Objective: find the thickness of a film with (100) faces at which the ionisation energy of GeO2 (rutile) reaches 8.323 eV within 0.006 eV. Each run is a revPBE+D3(BJ) calculation in VASP. Atomic positions and cell parameters were taken from a preceding PBEsol relaxation. Runs are available only at the following settings: 6.6, 8.9, 11.1 and 13.3 Å.

Run 1, at 11.1 Å: 8.263 eV.

Result too low. To establish the direction, the next run is at 13.3 Å: 8.230 eV.

The value moved away from the target, so the setting is changed to the other side, 8.9 Å. Result: 8.324 eV.

This value lies within the tolerance around the target of 8.323 eV, so the search stops here.